The goal here is to find, among 10 films that contain gallium, a crystal with an electron affinity of 3.931 eV, within 0.010 eV. Each candidate is calculated separately with PBEsol in GPAW. The mean nearest-neighbour distance of each candidate is known from earlier calculations and is listed below.

\begin{tabular}{lrrr}
\hline
candidate & crystal structure & film & mean nearest-neighbour distance (Å) \\
\hline
AlGa2SbAs2(100) & Imm2 & 8.3 Å & 2.486 \\
GaIn2As3(100) & Imm2 & 4.2 Å & 2.482 \\
GaAlAs2(11-20) & R3m & 16.1 Å & 2.451 \\
Ga5SbAs4(100) & Imm2 & 8.2 Å & 2.470 \\
AlGa3Sb4(11-20) & P3m1 & 8.6 Å & 2.628 \\
GaB2As3(110) & Cmc2\_1 & 16.1 Å & 2.122 \\
GaSb(11-20) & wurtzite & 8.6 Å & 2.625 \\
GaInSbAs(11-20) & P3m1 & 8.6 Å & 2.559 \\
GaCuTeS(11-20) & R3m & 7.9 Å & 2.325 \\
Ga2InSbAs2(100) & Imm2 & 8.4 Å & 2.515 \\
\hline
\end{tabular}

Among films that contain gallium, earlier results suggest that the electron affinity is mostly smaller when the mean nearest-neighbour distance is larger. The search makes use of this trend. A first calculation for Ga5SbAs4(100) gives 4.004 eV. The value lies above the target. We therefore choose a crystal with a larger mean nearest-neighbour distance, namely Ga2InSbAs2(100) (2.515 Å), which gives 3.926 eV. That is close enough to 3.931 eV, and the search among the crystals is complete.